Calculations with PET-OMAD-S in UPET seek the biaxial strain in the (001) plane at which the volume per atom of TaW3N4 (Amm2) equals 10.37 Å³, within 0.02 Å³. The possible settings are -1, 0, +1 and +2 %. Values between them were not calculated.

At 0 %, the first result is 10.25 Å³.

The result so far was too low. Since stretching a crystal usually gives it more volume, the next run used +1 %. It gave 10.37 Å³. The result lies within the tolerance. No further runs were needed.